Which of these 13 crystals of three elements has a formation energy of −2.0582 eV/atom, within 0.1000 eV/atom? I calculated the formation energy with SevenNet-0+D3(BJ) in SevenNet 0.13.0, one candidate at a time. From earlier calculations I have the volume per atom for every candidate:

| candidate | volume per atom (Å³) |
|---|---|
| Al2GaSb3 (Imm2) | 29.092 |
| HfCdO3 (R3c) | 12.869 |
| Hf2TiO6 (P-3m1) | 10.236 |
| Si2CO6 (C222) | 11.721 |
| HfIN (R-3m) | 20.199 |
| SiGeO4 (Cmmm) | 8.720 |
| ZrGeO4 (Cmmm) | 11.321 |
| LaOF (half-Heusler) | 15.645 |
| GaInP2 (Cm) | 22.700 |
| SnSiO4 (C2) | 17.531 |
| Al3GaO6 (R3) | 8.900 |
| NaTaO2 (P6_3/mmc) | 10.809 |
| ZrSO (P4/nmm) | 13.743 |

The choice follows a trend seen earlier among crystals of three elements, where a larger volume per atom mostly goes with a higher formation energy.

First candidate: Al2GaSb3, with −0.0965 eV/atom. Too high. I moved to SnSiO4, whose volume per atom is smaller at 17.531 Å³, and got −2.0907 eV/atom. This crystal fits the target within the tolerance, and I stopped the search after two runs.